Using PBE in GPAW 26.7.0, the pressure was adjusted from run to run to bring the lattice parameter b of AlB2N3 (Cmc2_1) to 14.688 Å, within 0.008 Å. The available settings are limited to 0, 4, 8, 12 and 16 GPa.

A first calculation at 0 GPa returns 14.731 Å. The current value is too high, and pressure usually shortens the lattice parameters. The search therefore continued with 8 GPa, which produced 14.648 Å. From a linear estimate the target should lie at roughly 4.1 GPa. The run is made at 4 GPa, the closest available setting, and returns 14.688 Å. The value is accepted, being within the tolerance, and the search ends.